This workflow searches 13 crystals of space group P-3m1 for one whose maximum zone-centre phonon frequency without LO shift equals 243.6 cm⁻¹ to within 9.0 cm⁻¹, calculating candidates one after another with PET-OMat-S in UPET 0.3.1. The table below lists the bulk modulus of each candidate, as known from earlier calculations.

```
candidate	bulk modulus (GPa)
Ge2SnTe2Se	45.7
Fe2Co3Pt	181.2
Ni2Bi3	61.3
CuAu2Pt3Sn6	91.3
Hg2SnTe2Se	43.2
TiMoSe2	131.3
VMnP2	145.7
CeAg2As2	75.2
Hf5TaSi2C4	189.4
AlIn2As3	62.3
TiAl2Ni3	159.1
NiAuSb2	92.3
Al2PdGe2	77.0
```

Earlier results for crystals of space group P-3m1 indicate that a higher bulk modulus mostly goes with a higher maximum zone-centre phonon frequency without LO shift, and the workflow uses this to choose among the candidates. Starting the search, VMnP2 is calculated first and gives 383.1 cm⁻¹. Since the result lies above the target, a crystal with a lower bulk modulus is taken next: NiAuSb2, at 92.3 GPa, which gives 200.8 cm⁻¹. The result falls short of the target, so the search moves to TiMoSe2, whose bulk modulus of 131.3 GPa is higher. It gives 238.8 cm⁻¹. Since the result lies within the tolerance around the target of 243.6 cm⁻¹, this crystal is the one sought, and the search is complete.